**Search of crystals of four elements for a wanted effective electron mass**

Here the task is to pick, out of 13 crystals of four elements, one whose effective electron mass is 0.55 mₑ, within 0.03 mₑ. Each candidate is run separately with r2SCAN+rVV10 in VASP. Based on earlier calculations, the candidates have the following minimum direct gap:

```
candidate   structure  minimum direct gap (eV)
GeBiSbTe4          Pm                      0.4
NbSn2BiO6          R3                      2.6
ZrTiPb2O6       Fm-3m                      2.9
GaBAsN           Amm2                      1.9
NaTl2RhF6       Fm-3m                      2.4
Y3Sc2In3N8         Cm                      1.6
Na2TaNbO6          R3                      3.2
W2Mo2Se7S        P3m1                      0.8
WMoSe3S          P3m1                      1.5
Li2ZnSnS4          Pc                      2.7
Li2TaNbO6          C2                      4.1
Ca2GeSnF8        P4mm                      4.1
Bi4Sb2Te8S       C2/m                      0.4
```

To pick the next candidate, it helps that earlier results for crystals of four elements show the effective electron mass mostly rising with the minimum direct gap: a larger minimum direct gap tends to mean a larger effective electron mass. For Bi4Sb2Te8S, the first candidate, the calculation gives 0.12 mₑ. That is too low, so a crystal with a larger minimum direct gap comes next: GaBAsN, whose minimum direct gap is 1.9 eV. It gives 0.57 mₑ. This crystal matches 0.55 mₑ within tolerance, which ends the search.